### Finding a crystal with a given band gap among films that contain aluminium

We have 16 films that contain aluminium. We look for one with a band gap of 1.23 eV, within 0.10 eV. Each candidate is calculated separately with PBE, using the unnamed code.

Earlier calculations give the mean nearest-neighbour distance of each candidate. They are listed below.

```
candidate           crystal structure                     film  mean nearest-neighbour distance (Å)
AlGa4InN6(010)                     Cm                   14.7 Å                                 1.93
Al2Ga2SbAs3(11-20)                R3m                    8.3 Å                                 2.49
AlGaO3(100)                      C2/m                    6.0 Å                                 1.82
Al5P3N2(11-20)                    R3m                    3.6 Å                                 2.07
Al2Ga2InSb5(11-20)                R3m                    8.9 Å                                 2.70
Al6Co2Cu4Pt3(001)                   –  13 Å, Co at the surface                                 2.49
TiAl4(11-20)                     R-3m                    5.9 Å                                 2.74
Al2Cu2Pt(001)                       –  13 Å, Cu at the surface                                 2.51
Al2Ga3Sb5(11-20)                    –   9 Å, Sb at the surface                                 2.68
AlInP2(11-20)                     R3m                    8.1 Å                                 2.41
Al2O3(10-11)                     R-3c                    7.9 Å                                 1.78
LiAl3(111)                 Cu3Au type                    7.0 Å                                 2.84
AlBAs2(11-20)                     R3m                   13.0 Å                                 2.17
Al4GaAs4P(11-20)                  R3m                    8.0 Å                                 2.43
AlGaInAs3(010)                   Imm2                    8.3 Å                                 2.50
AlGa2P3(010)                        –   12 Å, P at the surface                                 2.36
```

Earlier results for films that contain aluminium show that those with a larger mean nearest-neighbour distance mostly have a smaller band gap. We use this to choose the next candidate.

First we calculate Al2O3(10-11). This gives 3.70 eV.

We are too high. A crystal with a larger mean nearest-neighbour distance should help. Al2Cu2Pt(001) has 2.51 Å and gives 0.00 eV.

A straight line through the last two results puts the target at a mean nearest-neighbour distance of about 2.27 Å. Of the crystals left, AlGa2P3(010) comes nearest, with 2.36 Å. It gives 1.20 eV.

This crystal meets the target of 1.23 eV. We stop after three runs.